Searching among crystals that contain aluminium for a given band gap

This search runs through 13 crystals that contain aluminium to find a band gap of 1.022 eV, allowing 0.090 eV. Calculations with PBE+D3(BJ) in SIESTA are done for one crystal at a time. The structures used here are those obtained by relaxation with PBEsol. Known values of mean atomic mass for the candidates are listed below.

| candidate | structure | mean atomic mass (u) |
|---|---|---|
| Ga3AlN4 | P3m1 | 36.52 |
| AlGaInAs3 | P1 | 72.72 |
| GaAlN2 | P4/mmm | 31.18 |
| Al2Ga2InP5 | Pm | 46.31 |
| LiAlO2 | R-3m | 16.48 |
| Al4Sb2AsP | Pm | 57.17 |
| AlGa3In2As6 | Cm | 76.28 |
| Al2Ga4P3N3 | P3m1 | 38.98 |
| GaAlP2 | Pmc2_1 | 39.66 |
| AlIn2Sb3 | I-4m2 | 103.65 |
| AlP | wurtzite | 28.98 |
| Al2GaIn2P5 | Cm | 50.82 |
| AlGaIn2S6 | Cm | 51.87 |

In earlier results for crystals that contain aluminium, the mean atomic mass and the band gap mostly move in opposite directions: a higher mean atomic mass comes with a smaller band gap. The search uses this.

1. The first candidate is LiAlO2. Its band gap comes out as 6.403 eV.
2. The result exceeds the target. The next candidate should have a higher mean atomic mass, and AlIn2Sb3, at 103.65 u, is chosen. It yields 0.349 eV.
3. A value below the target calls for a lower mean atomic mass. The choice is AlGa3In2As6, whose mean atomic mass is 76.28 u, and its result is 0.324 eV.
4. The result for AlGa3In2As6 moved away from the target, against the rule of thumb. The mean atomic mass is evidently not all that counts. The search continues. Since the value is too low, the search moves to a lower mean atomic mass. AlGaInAs3, with 72.72 u, gives 0.725 eV.
5. This is too low, so a crystal with a lower mean atomic mass is next: Al4Sb2AsP, with 57.17 u. It gives 0.503 eV.
6. The rule of thumb fails for Al4Sb2AsP, whose result moved away from the target. The mean atomic mass is therefore only a partial guide, and the search continues. Since the value is too low, the search moves to a lower mean atomic mass. AlGaIn2S6, with 51.87 u, gives 1.065 eV.

This is the crystal sought. The search ends after six runs.